On the density of crystals that contain oxygen and the choice of a crystal with a set value

To find which of 9 crystals that contain oxygen reaches a density of 5.7 g/cm³ to within 0.1 g/cm³, candidates were calculated in turn using PBEsol as implemented in VASP.

The candidates are listed below together with their known mean atomic masses.

```
candidate           mean atomic mass (u)
SrGe2PbO6 (P4/mmm)                  53.6
LaTiAlPbO6 (F-43m)                  51.7
HfTi2VO8 (C2/m)                     37.8
KCeRu2O6 (P4/mmm)                   47.7
TiNi4GeO8 (F-43m)                   34.5
TaMoO4 (I4_1md)                     56.8
Ba2RuO4 (I4/mmm)                    62.8
La2TiCuO6 (Fm-3m)                   48.5
Sr2SnO4 (Cmce)                      51.1
```

Earlier results for crystals that contain oxygen show that those with a higher mean atomic mass mostly have a higher density, and this trend guided the choice. The first candidate is TaMoO4, whose density comes out as 8.3 g/cm³. Since the value exceeds the target, the next candidate is TiNi4GeO8, whose mean atomic mass is lower at 34.5 u. Its result is 5.7 g/cm³. Its result meets the target of 5.7 g/cm³ within the tolerance, which identifies it as the crystal sought.